Question: at which biaxial strain in its plane does the band gap of CdSnTeSe (single layer) reach 0.655 eV, within 0.020 eV? Calculations with r2SCAN in VASP are used to answer it. Only the following settings can be checked: -1, 0, +1 and +2 %.

Starting at −1 % yields 0.222 eV. Run one was made at the end of the range and returned too low a value. That leaves settings on one side only. +1 % comes next and gives 0.519 eV. The next setting comes from a straight line through the last two runs, which hits the target at roughly +1.9 %. Nearest available is +2 %, with 0.658 eV. This lies within tolerance of the target of 0.655 eV, and the search ends after three runs.